Consider MnAlFe2 (Heusler). Calculations with PBEsol in GPAW are used to find the biaxial strain in the (100) plane at which its maximum atomic spin moment equals 2.140 μB, to within 0.007 μB. In this exercise the calculations can be carried out only at the settings -1, 0, +1 and +2 %, so the answer must be chosen from among these values.

We begin at 0 % and obtain 2.120 μB. The result falls short of the target. To learn which way to go, we add a run at +1 %, which yields 2.155 μB. Both neighbouring settings, 0 % and +1 %, miss the target of 2.140 μB, one from each side, and neither comes within the tolerance. We therefore take the closer, +1 %, with 2.155 μB. A linear estimate between the two results suggests that the target would be met at about +0.6 %, a setting not among those available.